# Identification of a crystal with a specified elastic constant C44 among crystals of space group P3m1

Among 11 crystals of space group P3m1, a crystal with an elastic constant C44 of 72.89 GPa (tolerance 2.00 GPa) was sought. Each candidate was calculated in turn with r2SCAN in the unnamed plane-wave code. The mean nearest-neighbour distance of each candidate was already known from earlier calculations and is listed below.

```
candidate   mean nearest-neighbour distance (Å)
VSiC2                                    1.9034
Al3CoRh                                  2.4568
Y3Sc2InP6                                2.7457
Y3Sc2InAs6                               2.8208
Pb6TeSe5                                 3.0346
Hf2NbC2N                                 2.2514
Ga6Sb3As2P                               2.5012
Y3Sc2InSb6                               3.0141
ZnBeTeSe                                 2.3464
Cd3TeSeS                                 2.6481
CdHg2Te2Se                               2.7602
```

The candidates were ordered using a trend found in earlier results for crystals of space group P3m1: those with a larger mean nearest-neighbour distance mostly had a lower elastic constant C44.

A first calculation for Pb6TeSe5 returned 10.86 GPa. With the result too low, the search moved to a smaller mean nearest-neighbour distance: Cd3TeSeS (2.6481 Å), which gave 12.71 GPa. The value was below the target. Hf2NbC2N followed, with a smaller mean nearest-neighbour distance of 2.2514 Å, and yielded 201.35 GPa. A straight line through the last two results put the target at a mean nearest-neighbour distance of about 2.5215 Å. Of the remaining candidates, Ga6Sb3As2P came nearest (2.5012 Å) and gave 35.46 GPa. A linear estimate from the last two results placed the target near a mean nearest-neighbour distance of 2.4448 Å. The closest remaining candidate, Al3CoRh at 2.4568 Å, returned 71.50 GPa. The requirement was met, and no further crystals were examined.